Calculations with GLLB-SC in GPAW are used to find, among 12 crystals of space group C2, one whose effective hole mass is 1.45 mₑ within 0.10 mₑ. Candidates are taken one at a time. All crystal structures were relaxed beforehand with PBE.

For each candidate, the band gap is already known from previous calculations and is tabulated below.

```
candidate       band gap (eV)
Zr3Ge3N8                 3.39
Si2Se3S                  4.25
MgZn2Cd3Hg2Te8           1.08
Ca2WMoO8                 5.32
Ga6AsP5                  2.28
CdHg5Te6                 1.05
Mg3Zn2CdHg2Te8           1.81
SiGe3O8                  6.57
Zr3SiGe2N8               3.25
Si2SeS3                  4.88
Mg2Cd2P2BrCl             3.27
Si3GeO8                  8.07
```

Previous work on crystals of space group C2 shows that a larger band gap usually goes with a larger effective hole mass. Within crystals of space group C2, this serves as a guide when choosing which candidate to calculate. The first candidate is SiGe3O8, with an effective hole mass of 3.33 mₑ. This is too high, so the next candidate has a smaller band gap: Mg2Cd2P2BrCl, with 3.27 eV. It gives 1.20 mₑ. A linear estimate based on the last two results puts the required band gap at about 3.66 eV. The nearest candidate left is Zr3Ge3N8, with 3.39 eV, and the calculation gives 1.15 mₑ. The value for Zr3Ge3N8 departs from the target, contrary to expectation from its band gap. Other factors play a part, and the search proceeds. Since the result falls short of the target, Si2Se3S is chosen next for its larger band gap of 4.25 eV. Its value is 1.18 mₑ. Since the result falls short of the target, Si2SeS3 is chosen next for its larger band gap of 4.88 eV. Its value is 1.50 mₑ. Being within the tolerance, this crystal satisfies the search, and no further candidates are examined.